Finding a crystal with a wanted effective electron mass among crystals that contain indium

An effective electron mass of 0.197 mₑ, within 0.008 mₑ, is wanted from one of 8 crystals that contain indium. Calculations with PBEsol in FLEUR test the candidates one after another.

We already know the band gaps from earlier calculations. They are:

| candidate | structure | band gap (eV) |
|---|---|---|
| LiInO2 | I4_1/amd | 1.92 |
| YInN2 | C2/m | 0.56 |
| ScZnInO4 | R3m | 1.79 |
| YSc2InN4 | P4/mmm | 0.33 |
| Al2InSbAs2 | Imm2 | 0.52 |
| Sc2GaIn3N6 | C2/m | 1.63 |
| Al2InP2N | I-4m2 | 0.32 |
| Sc4InN5 | R-3m | 0.39 |

Earlier results for crystals that contain indium link the two properties: a larger band gap usually means a larger effective electron mass. We use this to choose. The first calculation, for LiInO2, gives an effective electron mass of 0.287 mₑ. We need to come down, so we choose Sc2GaIn3N6, whose band gap is smaller, at 1.63 eV. This gives 0.206 mₑ. Since the value is too high, the next candidate has a smaller band gap. That is YInN2, with 0.56 eV. Its result is 0.097 mₑ. This search found nothing. The target was 0.197 mₑ. Read with the search rule, the results so far put the band gap of the wanted crystal between 0.56 eV and 1.63 eV. No remaining candidate has a band gap in that range. The nearest result was 0.206 mₑ, for Sc2GaIn3N6.